### Matching a target band gap in GeSnS2 (P2_1/c) by varying the share of S replaced by Se

For GeSnS2 (P2_1/c), a band gap of 0.838 eV is wanted, within 0.020 eV. The share of S replaced by Se that gives it is found from rev-vdW-DF2 calculations in Quantum ESPRESSO 7.5. Runs are possible only at 0, 12.5, 50, 87.5 and 100 %.

The first run is made at 100 %. It gives 0.661 eV. Too low a value was returned by the first run. That run had been made at an extreme setting. For this reason the remaining candidates all lie on one side, and 87.5 % is taken next. The result is 0.704 eV.

The last two runs are joined by a straight line. It meets the target at about 49 %. At 50 %, the nearest setting, 0.848 eV is found. The tolerance is met, so no further runs are needed.

The runs are collected in the table below. They are given in the order in which they were carried out.

\begin{tabular}{lr}
\hline
share replaced (\%) & band gap (eV) \\
\hline
100 & 0.661 \\
87.5 & 0.704 \\
50 & 0.848 \\
\hline
\end{tabular}